### Which of the crystals that contain zinc has the wanted band gap

I search 11 crystals that contain zinc for a band gap of 2.02 eV, allowing 0.10 eV. One candidate at a time, I compute the band gap with GLLB-SC in GPAW. The structures used here had already been relaxed with HSE06. The table lists the mean atomic mass, which I already have for all candidates.

```
candidate,mean atomic mass (u)
ZnGeO3 (R-3),37
ZnTe (P6_422),96
Mg2ZnCdTe4 (Cm),92
ZnSiAs2 (I-42d),61
ZnGeP2 (I-42d),50
ZnGeP2 (P-4m2),50
V2Zn2O7 (C2/m),31
ZnSiP2 (P-4m2),39
ZnS (P6_3mc),49
ZnTe (P6_3mc),96
ZnTe (zinc blende),96
```

I choose using a trend from earlier results for crystals that contain zinc: where the mean atomic mass is higher, the band gap is mostly smaller.

I begin with ZnS and get a band gap of 3.57 eV. Too high. I move to a higher mean atomic mass and choose ZnTe (P6_422) (96 u), which gives 0.74 eV. To bring the value up I need a lower mean atomic mass, so I calculate ZnSiAs2 (61 u) and find 2.00 eV. This crystal meets the requirement, and the search ends.